**Finding the share of In replaced by Ga at which InAs (zinc blende) reaches a target maximum zone-centre vibration frequency**

At which share of In replaced by Ga does the maximum zone-centre vibration frequency of InAs (zinc blende) reach 209.4 cm⁻¹, within 2.0 cm⁻¹? Calculations with PET-OMAD-S in UPET should answer this. The available settings are 0, 25, 50, 75 and 100 %, and no others.

At 25 %, the result is 225.0 cm⁻¹. The value is above the target. To see which way the setting acts, we try 75 % and get 244.2 cm⁻¹.

Since the last step led away from the target, the next run is at 0 %, on the opposite side. It gives 208.9 cm⁻¹. Good enough. The search is finished.